Selecting from crystals of space group Pmm2 that contain carbon on the basis of formation energy

Among 9 crystals of space group Pmm2 that contain carbon, we seek one with a formation energy of 0.787 eV/atom to within 0.040 eV/atom, calculating the formation energy with PBE in VASP for one candidate at a time. For each candidate, the volume per atom is already available from earlier calculations and is reported below.

| candidate | volume per atom (Å³) |
|---|---|
| ZrSiSnC | 18.7 |
| HfSiSnC | 18.5 |
| Ta3NbC4 | 11.6 |
| Ti2WMoCN | 12.7 |
| GeSnPbC | 24.4 |
| TiNbCN | 11.0 |
| TiSiSnC | 17.6 |
| RuWCN | 10.2 |
| Dy2Lu2Ni2C5 | 13.7 |

Earlier results for crystals of space group Pmm2 that contain carbon indicate that those with a larger volume per atom mostly also have a higher formation energy, and this trend guides the choice of candidates. The initial calculation, for RuWCN, returns a formation energy of 0.267 eV/atom. As this falls short of the target, a crystal with a larger volume per atom is chosen next: Dy2Lu2Ni2C5, with 13.7 Å³, which gives -0.384 eV/atom. Dy2Lu2Ni2C5 does not follow the expected trend, as its result lies further from the target. Evidently the volume per atom is not decisive on its own, and further candidates are calculated. Since the result lies below the target, the next candidate should have a larger volume per atom. The choice is GeSnPbC (24.4 Å³), giving 0.792 eV/atom. This crystal thus satisfies the target, and the search ends after three runs in total.